ZrN (rock salt): choice of strain along [111] under uniaxial stress for a target volume per atom

Question: which strain along [111] under uniaxial stress brings the volume per atom of ZrN (rock salt) to 12.40 Å³, within 0.01 Å³? Method: PBE in CP2K. No setting other than 0, +1, +2 and +3 % is open for a run.

First run: 12.26 Å³ at 0 %. A value that is too low calls for a change of setting. It is known that stretching a crystal usually gives it more volume. This points to +2 %. With +2 %, the value is 12.37 Å³. A linear estimate from the last two runs puts the target near +2.5 %. The run is made at +3 %, the closest available setting. The result is 12.42 Å³. Between +2 % and +3 % there is no further setting. The target of 12.40 Å³ lies between their two results. Each misses it by more than the tolerance. The closer is +3 %, giving 12.42 Å³. A linear estimate places the target near +2.6 %.